Setting the mean nearest-neighbour distance of GeO2 (rutile) by adjusting the biaxial strain in the (100) plane

The aim is to find the biaxial strain in the (100) plane at which the mean nearest-neighbour distance of GeO2 (rutile) equals 1.880 Å to within 0.002 Å. I use r2SCAN calculations carried out with VASP. Only the settings -1, 0, +1 and +2 % could be computed, so the answer has to be chosen from among them.

At +1 %, the first calculation yields 1.892 Å.

At this point my result was too high. It is known that stretching a crystal usually moves its atoms apart, so the next setting I chose was 0 %, and it yielded 1.881 Å. This is close enough to 1.880 Å to meet the tolerance, and I stopped there.